The question here is at which pressure the mean nearest-neighbour distance of MgPbS2 (P3m1) reaches 2.500 Å, within 0.006 Å. We answer it with r2SCAN calculations in VASP 6.6.1. The settings available for a run are 0, 2, 4 and 8 GPa, and nothing in between.

The first run, at 4 GPa, gives 2.484 Å. The result so far is too low. Since pressure usually brings the atoms closer together, the next run moves to 2 GPa, which gives 2.512 Å. The closest result is 2.512 Å, from 2 GPa, but it is still outside the tolerance. The target 2.500 Å lies between the results for the neighbouring settings 2 GPa and 4 GPa, and a linear estimate places it at about 2.9 GPa.